For InI (Cmcm), the question is which pressure gives a minimum direct gap of 1.136 eV within 0.040 eV. Each run is an r2SCAN calculation in VASP. Calculations are available only at 0, 1.5, 3 and 6 GPa.

The search begins at 0 GPa with a result of 1.615 eV.

A value above the target at the end of the range leaves only one direction open. The run with 1.5 GPa comes next and gives 1.338 eV.

Drawing a straight line through the last two runs puts the target near 2.6 GPa. The closest available setting is 3 GPa, which gives 1.143 eV.

The result meets the target of 1.136 eV within the tolerance. The search is complete.